## Matching a required effective hole mass within crystals that contain scandium

Goal: pick, from 11 crystals that contain scandium, a crystal with an effective hole mass of 0.687 mₑ within 0.040 mₑ. The effective hole mass comes from r2SCAN runs in VASP 6.6.1, one candidate at a time. The following table gives the band gap of the candidates, taken from earlier calculations.

| candidate | structure | band gap (eV) |
|---|---|---|
| Sc4Cu3AgO8 | R-3m | 2.43 |
| ScTaO4 | P-4m2 | 3.01 |
| YSc2GaN4 | P4/mmm | 0.68 |
| Sc2Se3 | R-3c | 1.47 |
| ScTlSe2 | I4/mcm | 1.64 |
| LaLuScAlO6 | R3 | 4.42 |
| Sc2AlInN4 | Cmmm | 1.34 |
| Sc3InN4 | C2/c | 1.44 |
| Sc4AlN5 | Immm | 0.62 |
| YScIn2N4 | R3m | 1.52 |
| Y2Sc2InN5 | R3m | 0.98 |

The choice draws on earlier results for crystals that contain scandium: where the band gap is larger, the effective hole mass is mostly larger as well.

The first calculation, for Sc4Cu3AgO8, returns an effective hole mass of 1.005 mₑ. That is too high, so the next candidate has a smaller band gap: YScIn2N4, at 1.52 eV. It gives 0.436 mₑ. From the last two results, a linear estimate gives a band gap of about 1.92 eV. The closest candidate left is ScTlSe2 (1.64 eV), which gives 0.682 mₑ. This crystal satisfies the target of 0.687 mₑ within the tolerance, and the search closes after three runs.